Using PBE in CP2K 2026.2, the effective hole mass is calculated candidate by candidate until one of the 11 crystals of four elements comes within 0.1 mₑ of 1.6 mₑ. All structures were first relaxed with LDA, and these relaxed structures were used here. The table below lists the band gap of each candidate, taken from earlier calculations.

| candidate | structure | band gap (eV) |
|---|---|---|
| Cs4WTeO6 | P3 | 2.255 |
| Al2Ga2In3P7 | R3m | 1.059 |
| YScGaN3 | P3m1 | 0.759 |
| NaTaSeS | P-6m2 | 0.488 |
| NaLiTa2O6 | Cmmm | 2.438 |
| Mg2CdHg2S5 | I-4m2 | 0.999 |
| LuHf2NbO8 | Cmm2 | 2.730 |
| Mg2CdHg2Te5 | I-4m2 | 0.660 |
| Sc2TaNbO8 | P-1 | 3.920 |
| Al5SbAs3P | R3m | 0.400 |
| Al2Ga3As2P3 | R3m | 1.304 |

Earlier results for crystals of four elements show that those with a larger band gap mostly have a larger effective hole mass. This guides the choice of candidates.

The search begins with YScGaN3, which gives 0.6 mₑ. Since the value is below the target, a candidate with a larger band gap is chosen: Cs4WTeO6, at 2.255 eV. Its result is 1.3 mₑ. A straight line through the last two results puts the target at a band gap of about 2.896 eV. Of the remaining candidates, LuHf2NbO8 comes nearest (2.730 eV), and it gives 2.5 mₑ. The last two results, joined by a straight line, point to a band gap near 2.374 eV. Next is NaLiTa2O6, whose band gap of 2.438 eV is the closest remaining. The result is 1.6 mₑ. That makes it the crystal sought, and the search stops after four runs.